### Screening crystals that contain tin for a target minimum direct gap

This section describes a search among 9 crystals that contain tin for one whose minimum direct gap equals 2.521 eV, within 0.100 eV. Each candidate is calculated individually with r2SCAN in GPAW. For all candidates, the formation energy has already been calculated. The values are collected below.

```
candidate          formation energy (eV/atom)
TiGe2SnO6 (Fm-3m)                       −1.58
CaSnB2O6 (R-3)                          −2.63
Si3Ge12Sn (Pm)                           0.03
Sn3N4 (I-43d)                            0.21
GaSnCl5 (Immm)                          −1.09
Cs2SnSe3 (C2/m)                         −1.11
CaSn2PbO6 (Fm-3m)                       −1.94
HfSnO4 (P2_1/c)                         −2.79
SiSn5C6 (P31m)                           0.54
```

In earlier results for crystals that contain tin, those with a higher formation energy have mostly shown a smaller minimum direct gap. The search makes use of this relation when selecting candidates. The first calculation is carried out for SiSn5C6 and yields a minimum direct gap of 1.753 eV. As the result is too low, a candidate with a lower formation energy is taken next. For Sn3N4 (0.21 eV/atom), the calculation gives 0.570 eV. The result for Sn3N4 moved away from the target, contrary to the rule of thumb, which shows that the formation energy is not the only factor. The search continues. Being below the target, this result points to a crystal with a lower formation energy. TiGe2SnO6, whose formation energy is −1.58 eV/atom, gives 2.199 eV. A linear estimate from the two most recent results puts the target near a formation energy of −1.93 eV/atom. The nearest remaining candidate is CaSn2PbO6 (−1.94 eV/atom), which yields 2.431 eV. This crystal meets the criterion, and no further candidates need to be examined.